Here we want to know what biaxial strain in the (0001) plane brings the mean nearest-neighbour distance of GaBPN (P3m1) to 1.7732 Å, within a tolerance of 0.0010 Å. Each step is a calculation with LAK using VASP. For this question, the allowed settings are -3.6, -2.4, -1.2 and 0 %. A run at any other setting is not possible.

Starting at -1.2 %, the result is 1.7832 Å. So far the value is too high. Since stretching a crystal usually moves its atoms apart, the next setting should lie on the side this points to, so we try -2.4 %. It gives 1.7735 Å. That is within the tolerance of the target, so the search is finished.